Among 10 crystals that contain silicon, the aim was to find one with a band gap of 0.652 eV within 0.100 eV. The band gap was calculated for one candidate at a time with PBEsol in GPAW with local orbitals. These calculations were performed on structures previously relaxed with r2SCAN.

The mean atomic mass was already known for every candidate and is listed below.

| candidate | mean atomic mass (u) |
|---|---|
| Hf3SiO8 (Immm) | 57.6 |
| SiO2 (C222_1) | 20.0 |
| Si2GeSnO8 (C2) | 31.3 |
| Be2SiSnAs4 (I-4) | 58.1 |
| Si3Ge2 (C2/m) | 45.9 |
| ZrSi5Ge6 (Cm) | 55.6 |
| Zn4Si3GeAs8 (C2) | 63.6 |
| W3MoSi7Ge (Pm) | 76.4 |
| Ti2SiSnO8 (Imm2) | 30.9 |
| TiTaSi2 (P-6m2) | 71.2 |

The choice was guided by earlier results for crystals that contain silicon, in which a higher mean atomic mass mostly went with a smaller band gap.

1. For Hf3SiO8, the first crystal calculated, the result was 2.510 eV.
2. Since the value exceeded the target, the next candidate had a higher mean atomic mass. This was TiTaSi2 (71.2 u), which gave 0.000 eV.
3. A straight line through the last two results placed the target at a mean atomic mass of about 67.7 u. Of the remaining candidates, Zn4Si3GeAs8 came closest (63.6 u) and gave 0.000 eV.
4. As the last result was too low, the search moved to a lower mean atomic mass and took Be2SiSnAs4 (58.1 u), giving 0.655 eV.

This value agreed with the target of 0.652 eV within the tolerance, and the crystal was taken as the one sought.